**Matching a wanted maximum atomic spin moment within films with (10-10) faces**

Which of 9 films with (10-10) faces has a maximum atomic spin moment of 0.68 μB, within 0.10 μB? We calculate the maximum atomic spin moment one candidate at a time with PBEsol in SIESTA 5.4.2. The crystal structures had been relaxed with PBE before these calculations.

Earlier calculations already provide the density of states near the Fermi level for every candidate, listed here.

\begin{tabular}{lrrr}
\hline
candidate & crystal structure & film & DOS within 0.2 eV of the Fermi level (states/eV per atom) \\
\hline
CrSb(10-10) & NiAs type & 13.9 Å & 0.514 \\
CoRh(10-10) & R-3m & 4.6 Å & 1.557 \\
Co2Pd(10-10) & P6\_3/mmc & 14.5 Å & 1.307 \\
NiAu(10-10) & R-3m & 6.5 Å & 1.600 \\
MnCdTe2(10-10) & P-3m1 & 14.7 Å & 0.272 \\
CoRu(10-10) & P-3m1 & 9.2 Å & 1.212 \\
Zr2VN3(10-10) & – & 8 Å, V at the surface & 0.612 \\
NbMnAs2(10-10) & P-3m1 & 9.3 Å & 0.729 \\
Co2Rh(10-10) & CdI2 type & 11.3 Å & 1.316 \\
\hline
\end{tabular}

In earlier results for films with (10-10) faces, the density of states near the Fermi level and the maximum atomic spin moment mostly moved in opposite directions, with a higher density of states near the Fermi level matching a smaller maximum atomic spin moment. This informs which candidate comes next.

Starting with NbMnAs2(10-10), we obtain 3.60 μB.

Since the value is above the target, we turn to NiAu(10-10), with a higher density of states near the Fermi level of 1.600 states/eV per atom. It returns 0.72 μB.

This is within the tolerance, so this crystal is the one sought.